### Screening crystals of three elements for a chosen minimum direct gap

Which of these 11 crystals of three elements has a minimum direct gap of 4.6 eV, within 0.1 eV? We calculate the minimum direct gap one candidate at a time with RPBE in VASP. The atoms sit where a prior PBEsol relaxation put them.

This table gives the known mean atomic mass for every candidate.

| candidate | structure | mean atomic mass (u) |
|---|---|---|
| ScGaN2 | P3m1 | 35.67 |
| ZrSiO4 | I-4m2 | 30.55 |
| AlBN2 | Pmn2_1 | 16.45 |
| ZrHfS4 | P-4m2 | 66.33 |
| BaSiN2 | Cmce | 48.36 |
| ScTaO4 | C2/c | 48.32 |
| Sc3In2N5 | Immm | 43.45 |
| CaCrS4 | I4_1/amd | 36.72 |
| BaSeS3 | P2_1/m | 62.50 |
| SiCO4 | P2 | 17.35 |
| GaAlN2 | P3m1 | 31.18 |

In earlier results for crystals of three elements, the minimum direct gap was mostly smaller where the mean atomic mass was higher. This tells us which candidate to try next.

The first calculation, for GaAlN2, gives a minimum direct gap of 2.8 eV.

That is too low, so the next pick has a lower mean atomic mass: AlBN2, at 16.45 u. It gives 4.6 eV.

The search stops with this crystal, since it is the one we were looking for.